We look for a crystal with an effective electron mass of 0.37 mₑ within 0.01 mₑ among 10 crystals of four elements. Each candidate gets its own PBE calculation in VASP.

We start from the band gap of the candidates, which earlier calculations provide and the following table shows.

<table>
<tr><th>candidate</th><th>structure</th><th>band gap (eV)</th></tr>
<tr><td>Al2GaInO6</td><td>P-3m1</td><td>2.47</td></tr>
<tr><td>RbMg2AsS</td><td>I-4m2</td><td>0.85</td></tr>
<tr><td>Cs2InTlCl6</td><td>R3m</td><td>0.57</td></tr>
<tr><td>Li2H2SO</td><td>Pm</td><td>3.21</td></tr>
<tr><td>Ge2CSO</td><td>Cc</td><td>1.53</td></tr>
<tr><td>ZnAlTlO4</td><td>R3m</td><td>0.84</td></tr>
<tr><td>Ca2ZnCdO4</td><td>Pm</td><td>1.51</td></tr>
<tr><td>Zr2SnPbO6</td><td>Pmm2</td><td>1.68</td></tr>
<tr><td>Zn4SiSnO8</td><td>P2/m</td><td>1.53</td></tr>
<tr><td>Cs2Sr2Br3Cl3</td><td>P-4m2</td><td>4.50</td></tr>
</table>

We let earlier results guide the choice: for crystals of four elements, the effective electron mass is mostly larger where the band gap is larger.

1. The first candidate is Cs2Sr2Br3Cl3, and its effective electron mass comes out as 0.40 mₑ.
2. The result exceeds the target. Next comes Li2H2SO, whose band gap is smaller at 3.21 eV, and it yields 0.53 mₑ.
3. This result for Li2H2SO departs from the target despite its band gap, so the rule of thumb has limits. The search goes on. Since the value is too high, we choose Ge2CSO, with a smaller band gap of 1.53 eV, and obtain 0.37 mₑ.

With this the target 0.37 mₑ is reached, and this crystal is our answer. The search uses three runs.